### Crystal selection by density among crystals that contain hydrogen

Target: density of 4.522 g/cm³, tolerance 0.100 g/cm³. Candidates: 11 crystals that contain hydrogen. Method: SevenNet-0+D3(BJ). Program: SevenNet 0.13.0. Calculations are made one candidate at a time.

Candidates and their known mean atomic mass:

```
candidate,structure,mean atomic mass (u)
Sr2CaGa3Ge3H3,R3,54
H2O,I4_1/amd,6
InHO,Fddd,44
H4CN2O,P-42_1m,8
H3OF,Pnma,8
Sc2H3Br3,R32,42
NaPH4O5,P2_1/m,13
SrH2,fluorite,30
AgHF2,R-3m,37
CdAgHCO3,P-6m2,40
Ca2HN,P-3m1,24
```

In earlier results for crystals that contain hydrogen, crystals with a higher mean atomic mass mostly also had a higher density, and this is used to direct the search. The first candidate is Ca2HN. Its density is 2.486 g/cm³. To raise the result, InHO is chosen, whose mean atomic mass is higher (44 u). Its value is 6.074 g/cm³. Linear estimate: target at mean atomic mass ≈ 35 u. Nearest remaining candidate: AgHF2, mean atomic mass 37 u. Result: 4.351 g/cm³. Assuming a linear relation between the last two points gives 38 u. The remaining candidate closest to this in mean atomic mass is CdAgHCO3 (40 u). Its value is 5.317 g/cm³. Outcome: no match. Expected range of mean atomic mass, derived from the results so far and the search rule: 37 u to 40 u. Untried candidates within this range: none. Closest computed value: 4.351 g/cm³, for AgHF2. Runs performed: four runs.